# Finding the share of B replaced by Al that gives BN (single layer) the right mean nearest-neighbour distance

Calculations with TPSS in VASP 6.6.1 are used to track down the share of B replaced by Al at which the mean nearest-neighbour distance of BN (single layer) comes to 1.69 Å, allowing a margin of 0.04 Å. Because runs can only be performed at 0, 25, 50, 75 and 100 %, the question comes down to choosing among these settings.

To begin with, a run at 100 % gives 1.80 Å.
The search began at the edge of the range, where the result turned out too high. That narrowed the options to settings on one side only, and the following run, with 75 %, gives 1.62 Å.
Settings 75 % and 100 % sit next to each other in the available range, and the target of 1.69 Å falls between their results. Neither is close enough to count, however. The best that can be offered is 75 %, which gives 1.62 Å, together with a linear estimate of about 85 % for where the target would be reached.